**Finding the biaxial strain in the (010) plane at which TaNbAsP (Imm2) reaches a target mean nearest-neighbour distance**

We look for the biaxial strain in the (010) plane at which TaNbAsP (Imm2) has a mean nearest-neighbour distance of 2.5147 Å. A difference of 0.0020 Å is allowed. The runs use PET-OMAD-S in UPET. The available settings are -3.6, -2.4, -1.2 and 0 %. Runs at any other setting are not possible.

The first setting is 0 %. It gives 2.5377 Å. From physics we know that stretching a crystal usually moves its atoms apart. The current value is too high, so we move to -2.4 %. The result is 2.5149 Å. The result at -2.4 %, 2.5149 Å, lies within the tolerance. We stop after two runs.